The strain normal to the plane of Ba2ZrPbO6 (Fm-3m) is to be brought to 1.1 %, with a tolerance of 0.1 %, by varying the biaxial strain in the (111) plane. All values are obtained from PET-OMat-S calculations in UPET. Only a limited set of settings is available for the calculations, namely -1.5, -0.75, +0.75 and +1.5 %.

A starting value of -1.1 % is obtained at +1.5 %. It is known that a crystal that is stretched in a plane usually gets thinner across it. With the current value too low, the setting is therefore moved to -0.75 %, and 0.6 % is obtained. If the last two points are joined by a straight line, the target is met at roughly -1.41 %. At -1.5 %, the nearest setting that can be used, the result is 1.1 %. This value is accepted, as it lies within the tolerance of the target.